At which biaxial strain in the (010) plane does the in-plane stress of Cu3Ag3Sn2 (Amm2) come to 1.37 GPa, within 0.20 GPa? We answer this with PBE calculations in VASP. Runs are available at -2, -1, +1 and +2 % and at no other setting.

The first run, at +2 %, gives 1.91 GPa. The value so far is too high. Since more stretching needs more tensile stress, the search moves to -1 %, which gives -0.85 GPa.

From the last two runs, a linear estimate puts the target at about +1.4 %. The run at +1 %, the nearest available setting, returns 0.88 GPa. Settings +1 % and +2 % are neighbours, and their results enclose the target of 1.37 GPa. Neither result lies within the tolerance, so the search stops without a match. The nearest result belongs to +1 % (0.88 GPa), and a straight line between the two reaches 1.37 GPa at roughly +1.5 %.

The next table gives each run from the description above in its original order.

```json
[
  {"strain (%)": 2, "in-plane stress (GPa)": 1.91},
  {"strain (%)": -1, "in-plane stress (GPa)": -0.85},
  {"strain (%)": 1, "in-plane stress (GPa)": 0.88}
]
```